**Screening crystals of space group P-6m2 for a target maximum zone-centre phonon frequency without LO shift**

The question is which of 10 crystals of space group P-6m2 reaches a maximum zone-centre phonon frequency without LO shift of 699.88 cm⁻¹, within 10.00 cm⁻¹. We answer it by calculating one candidate after the other with SevenNet-0 in SevenNet 0.13.0.

Earlier calculations have already provided the bulk modulus for all candidates. They are collected in the following table.

| candidate | bulk modulus (GPa) |
|---|---|
| ZnCd2O3 | 113 |
| LuYSc2O6 | 155 |
| ZrTiInN | 141 |
| NaCuHg | 24 |
| HfVN2 | 254 |
| Ca2ZnO3 | 90 |
| Mg5HgO6 | 116 |
| Co3Pd | 175 |
| Al5CuAg | 88 |
| NaLiHg | 13 |

For crystals of space group P-6m2, earlier results suggest that bulk modulus and maximum zone-centre phonon frequency without LO shift mostly rise together. A candidate with a higher bulk modulus is therefore likely to have a higher maximum zone-centre phonon frequency without LO shift, and we choose accordingly. The search opens with Ca2ZnO3. Its maximum zone-centre phonon frequency without LO shift is 539.82 cm⁻¹. The result is below the target. We therefore try LuYSc2O6, with a higher bulk modulus of 155 GPa, and obtain 699.03 cm⁻¹. This value is within the tolerance, so this crystal is the one we wanted.